Here is how I found the pressure at which HgCdTe2 (P-4m2) has a mean nearest-neighbour distance of 2.7744 Å, to within 0.0040 Å. All runs were done with PBEsol in GPAW. The settings open to us are 0, 1, 2, 3 and 4 GPa, and no other values can be run.

The first setting was 0 GPa, with a result of 2.8070 Å. The value so far was too high, and since pressure usually brings the atoms closer together, the next setting had to lie on the side that corrects this. I chose 1 GPa, which gave 2.7856 Å.

That step went the right way but not far enough, so I went further on to 2 GPa, which gave 2.7665 Å. The search ended without a match. The target of 2.7744 Å lies between the results for the neighbouring settings 1 GPa and 2 GPa, but neither comes within the tolerance. 2 GPa is the closer one, giving 2.7665 Å. Interpolating linearly between the two, the target would be reached at about 1.6 GPa.